Which of the 9 films with (11-20) faces has a surface energy of 2.556 J/m², to within 0.030 J/m²? Calculations with PET-OMat-S+D3(BJ) in UPET answer this, taking one candidate at a time. Earlier calculations give the following values of mean nearest-neighbour distance for the candidates.

| candidate | crystal structure | film | mean nearest-neighbour distance (Å) |
|---|---|---|---|
| Al3In2AsP4(11-20) | R3m | 8.0 Å | 2.39 |
| CaBe2As2(11-20) | P-3m1 | 11.4 Å | 2.38 |
| Al2GaN3(11-20) | P3m1 | 4.7 Å | 1.83 |
| RbKCl2(11-20) | R-3m | 4.5 Å | 3.04 |
| In4SbAs3(11-20) | P3m1 | 8.9 Å | 2.66 |
| CdZnS2(11-20) | P3m1 | 5.9 Å | 2.37 |
| ZnTe(11-20) | wurtzite | 6.4 Å | 2.60 |
| InBSbP(11-20) | P3m1 | 7.8 Å | 2.16 |
| K5BrCl4(11-20) | R-3m | 4.6 Å | 3.02 |

In earlier results for films with (11-20) faces, the surface energy mostly falls as the mean nearest-neighbour distance rises: a larger mean nearest-neighbour distance goes with a lower surface energy. The candidates are chosen accordingly.

The first candidate is In4SbAs3(11-20), with a surface energy of 0.537 J/m². The result falls short of the target. The next candidate has a smaller mean nearest-neighbour distance: Al2GaN3(11-20) (1.83 Å), giving 2.566 J/m². This is the crystal sought. The search is complete after two runs.